LDA calculations in GPAW 26.7.0, done one candidate at a time, are used to find which of 13 crystals of space group R3m has a band gap within 0.100 eV of 0.774 eV.

Earlier calculations provide the formation energy of all candidates, listed here.

| candidate | formation energy (eV/atom) |
|---|---|
| MgCdSe2 | −0.89 |
| ZrHfC | −0.71 |
| NaCNO | −1.06 |
| AlBN2 | −1.23 |
| HgPbS2 | −0.28 |
| Hf2GeN4 | −1.27 |
| SnPbBi2 | 0.10 |
| Si6SnPb | 0.20 |
| TlBiTeSe | −0.32 |
| MoSe2 | −0.73 |
| Sn4SeS7 | −0.49 |
| HfMoC | −0.44 |
| ScSbTeSe2 | −0.81 |

We can use a trend from earlier results for crystals of space group R3m: those with a higher formation energy mostly show a smaller band gap.

1. Starting with Si6SnPb, we obtain 0.000 eV.
2. Since the result is below the target, the next candidate should have a lower formation energy. We choose SnPbBi2 (0.10 eV/atom), which gives 0.000 eV.
3. This is too low, so we move to a crystal with a lower formation energy: HgPbS2, with −0.28 eV/atom. It gives 0.663 eV.
4. We next take TlBiTeSe, whose formation energy of −0.32 eV/atom is closest to the linear estimate of −0.34 eV/atom from the last two results. It gives 0.156 eV.
5. With TlBiTeSe, the result moved the wrong way. The rule of thumb is only a rough guide, and the formation energy is not all that matters. We carry on. Since the result is below the target, the next candidate should have a lower formation energy. We choose Sn4SeS7 (−0.49 eV/atom), which gives 0.707 eV.

With this result inside the tolerance, the search stops here, after five runs.